The aim is to identify, among 12 crystals of three elements, a crystal with a minimum direct gap of 3.629 eV within 0.100 eV, calculating the minimum direct gap of one candidate after another with B3LYP in VASP 6.6.1. Before these calculations, each structure was relaxed with PBE. Already known for all of them, the mean atomic mass is shown in the following table.

```
candidate                  mean atomic mass (u)
ScInN2 (Pna2_1)                              47
HfGeO3 (cubic perovskite)                    60
Si2N2O (Cmc2_1)                              20
ZrSn3O8 (P2)                                 48
Zn4CdS5 (I-4m2)                              53
BaTiO3 (R3m)                                 47
LuNbO4 (P-4m2)                               55
Al2GaN3 (Cm)                                 28
TiSiO4 (F-43m)                               23
ZrSiO4 (F-43m)                               31
GaInN2 (P-4m2)                               53
CaTiO3 (cubic perovskite)                    27
```

Earlier results for crystals of three elements point to a tendency for the minimum direct gap to be smaller when the mean atomic mass is higher, and the search makes use of this.

The search opens with ZrSiO4, for which the result is 6.648 eV.

Since the result lies above the target, the next candidate should have a higher mean atomic mass. The crystal HfGeO3, with 60 u, gives 3.333 eV.

A straight line through the last two results puts the target at a mean atomic mass of about 57 u. Of the candidates left, LuNbO4 comes nearest, at 55 u, and gives 3.618 eV.

With this the result falls inside the tolerance, which identifies the crystal that was looked for.